We want to find the biaxial strain in the (0001) plane at which the in-plane stress of Sb2Te2Se (R-3m) reaches −1.568 GPa, within 0.200 GPa. We answer this with calculations using PBE+D3(BJ) in VASP. Only the following settings are possible for the runs: -2, -1, +1 and +2 %.

The first run is at +2 %. It gives 1.469 GPa. The value so far is too high. We know that more stretching needs more tensile stress. So the next run used +1 %. It gave 0.758 GPa. A linear estimate from the last two runs gives about −2.3 %. The closest setting we have is −2 %. The run there gives −1.679 GPa. That is close enough to the target of −1.568 GPa. The search stops here.